Runs with PBE+D3(BJ) in SIESTA 5.4.2 are used to find the biaxial strain in the (11-20) plane at which the density of SiO2 (P6_222) equals 2.44 g/cm³ within 0.01 g/cm³. Calculations are available only at the following settings: -3, -1.5, 0 and +1.5 %.

The search begins at 0 %, with a result of 2.40 g/cm³. So far the result is too low. It is known that stretching a crystal usually lowers its density. The search therefore continues with -3 % and obtains 2.47 g/cm³. A straight line through the last two runs reaches the target at about -1.7 %. The nearest available setting is -1.5 %, which gives 2.44 g/cm³. Here the result meets the tolerance, and the search ends.